The goal is an effective electron mass of 0.273 mₑ, within 0.020 mₑ. We test 13 crystals of space group R-3m one by one, using r2SCAN+D3(BJ) in GPAW 26.7.0. For each candidate, the minimum direct gap is known from earlier calculations. The values are as follows.

| candidate | minimum direct gap (eV) |
|---|---|
| Cd2I3Cl | 2.385 |
| GaP | 1.611 |
| Bi2Se3 | 0.589 |
| LiAlO2 | 7.609 |
| Bi2TeS2 | 1.458 |
| CsRbH2 | 2.861 |
| Zn3CdCl8 | 4.674 |
| B4PN3 | 3.214 |
| Bi2Te3 | 0.654 |
| MgCl2 | 6.447 |
| NaBiS2 | 1.898 |
| AgBiF4 | 2.820 |
| CdCl2 | 4.366 |

This trend holds for crystals of space group R-3m in earlier results: a larger minimum direct gap mostly means a larger effective electron mass. It guides the next choice.

The first candidate is Cd2I3Cl. Its effective electron mass comes out at 0.454 mₑ.

This is too high, so a crystal with a smaller minimum direct gap is next: Bi2Se3, with 0.589 eV. It gives 0.152 mₑ.

A linear estimate from the last two results points to a minimum direct gap near 1.309 eV. The closest remaining candidate is Bi2TeS2 (1.458 eV). Its result is 0.185 mₑ.

Since this is too low, a crystal with a larger minimum direct gap is taken next: NaBiS2, with a minimum direct gap of 1.898 eV, which gives 0.268 mₑ.

This is the crystal sought. In total, four runs were made.